For Ta2NbMoP4 (P3m1), we seek the biaxial strain in the (0001) plane that brings the density to 8.975 g/cm³, allowing a deviation of 0.020 g/cm³. The values come from VASP 6.6.1 calculations with AM05. Calculations are available at 0, +1.5, +3 and +4.5 % and at no other settings.

A first calculation is made at 0 % and returns 9.305 g/cm³.

So far the result is too high. It is known that stretching a crystal usually lowers its density, and this points the search toward +3 %. The value there is 8.969 g/cm³.

That is close enough to the target of 8.975 g/cm³, so no further run is needed.